This search looks for the pressure at which the mean nearest-neighbour distance of CsGeI2Br (Pmmm) comes to 3.1168 Å, within 0.0040 Å. Each run uses PBE in GPAW 26.7.0. Only the values 0, 0.5, 1 and 2 GPa can be sampled in the calculations.

We start at 0 GPa. The result is 3.1499 Å. The value so far is too high. We know that pressure usually brings the atoms closer together. The next run therefore used 1 GPa. It gave 3.1046 Å. A straight line through the last two runs reaches the target at about 0.73 GPa. The nearest available setting is 0.5 GPa, which gives 3.1258 Å. None of the available settings fits. The target of 3.1168 Å lies between the results of the neighbouring settings 0.5 GPa and 1 GPa. Neither is close enough. The best is 0.5 GPa, which gives 3.1258 Å. By a straight line, the target would be reached at about 0.71 GPa.